Which of the crystals of space group P3m1 that contain sulfur has the density we want

Take 12 crystals of space group P3m1 that contain sulfur. We're looking for a density of 2.982 g/cm³, to within 0.200 g/cm³. We compute one candidate at a time, with rVV10 in Quantum ESPRESSO 7.5.

For each candidate we already know the mean atomic mass. Here it is:

\begin{tabular}{lr}
\hline
candidate & mean atomic mass (u) \\
\hline
InGe2SbS5 & 60.24 \\
MoTeS & 85.20 \\
HgPbS2 & 117.98 \\
Sc2Ge2Se2S3 & 54.37 \\
Al4TeSeS2 & 47.33 \\
Sc2Ge2SeS4 & 49.15 \\
WMoTe3S & 115.77 \\
Sn2SeS3 & 68.76 \\
ScInGe2S5 & 51.70 \\
In3GeSbS7 & 63.61 \\
Pt2TeSeS2 & 110.14 \\
Pt2SeS3 & 94.22 \\
\hline
\end{tabular}

In crystals of space group P3m1 that contain sulfur, earlier results link the two. A higher mean atomic mass mostly means a higher density. We let that steer the choice.

The first run is ScInGe2S5, and it gives 3.827 g/cm³.

Above target. Next is Al4TeSeS2, whose mean atomic mass is lower, at 47.33 u. We get 3.090 g/cm³.

This crystal fits. The search ends here.